The aim is to find the volume per atom at which the band gap of InP (zinc blende) reaches 0.99 eV, within 0.01 eV. This is determined from revPBE+D4 calculations in the unnamed code. The available settings are limited to 24.428, 24.937, 25.29 and 25.446 Å³.

The initial run is at 25.446 Å³. It gives 0.75 eV.
Starting from an extreme setting gave a value that is too low. That leaves settings on one side only, and the next run, with 25.29 Å³, gives 0.79 eV.
The last two runs define a straight line that meets the target at about 24.51 Å³. Running at the nearest available setting, 24.428 Å³, gives 0.98 eV.
The value falls inside the tolerance, which ends the search.